### Search over biaxial strain in the (0001) plane for the target minimum direct gap of HfTiS4 (P-3m1)

For HfTiS4 (P-3m1), we vary the biaxial strain in the (0001) plane and calculate the minimum direct gap with HSE06 in Quantum ESPRESSO 7.5 until it meets 1.024 eV, within 0.010 eV. All calculations use structures relaxed beforehand with PBE+D3(BJ). Only the settings -2, -1, 0, +1 and +2 % are available for runs.

A first run at 0 % returns 1.069 eV. This is too high, and one run does not show which way to move, so the second run goes to -2 %. It gives 1.177 eV.

A straight line through the last two runs reaches the target at about +0.8 %. The nearest available setting is +1 %, which gives 1.020 eV. This lies within the tolerance of the target, so the search ends here.